The task is set for SrF2 (fluorite). At which pressure does its minimum optical phonon frequency come to 216.41 cm⁻¹, within 3.00 cm⁻¹? Calculations with PBE in VASP are used to answer this. The runs are limited to 0, 2, 4, 6 and 8 GPa.

The first run is made at 8 GPa. It gives 253.29 cm⁻¹. Too high a value was returned by the first run. That run had been made at an extreme setting. For this reason the remaining candidates all lie on one side, and 6 GPa is taken next. The result is 241.44 cm⁻¹. A straight line through the last two runs reaches the target at about 1.8 GPa. The nearest available setting is 2 GPa. It gives 214.46 cm⁻¹. This is within the tolerance, and the search ends.